### Reaching a chosen mean nearest-neighbour distance in Zr2Hf5C7 (I4/mmm) by adjusting biaxial strain in the (001) plane

Calculations with PBEsol in VASP are used to determine the biaxial strain in the (001) plane at which the mean nearest-neighbour distance of Zr2Hf5C7 (I4/mmm) comes to 2.295 Å, within a tolerance of 0.003 Å. The calculations, however, can only be carried out at -3, -2, -1 and 0 %, and at no other settings.

A first calculation at 0 % returns 2.303 Å. The result up to this point is too high. It is known that stretching a crystal usually moves its atoms apart, so the setting has to be shifted accordingly, and with -1 % the calculation gives 2.289 Å. In the end, no setting qualifies. The target of 2.295 Å falls between the results for the adjacent settings -1 % and 0 %, and both lie outside the tolerance. The closest result belongs to -1 %, namely 2.289 Å, and linear interpolation between the two indicates that the target would be met at about -0.6 %.